At which biaxial strain in the (100) plane does the density of Co2Ni3Pd3Ge8 (Pm) reach 8.37 g/cm³, within 0.01 g/cm³? Calculations with PBE in VASP 6.6.1 answer this. Only the values -0.8, 0, +0.8 and +1.6 % can be sampled in the calculations.

We start at 0 %. The result is 8.44 g/cm³. The last value was too high. It is known that stretching a crystal usually lowers its density. This points to +0.8 % as the next setting. The run gave 8.38 g/cm³. The value is within the tolerance. No further runs are needed. The search took two runs.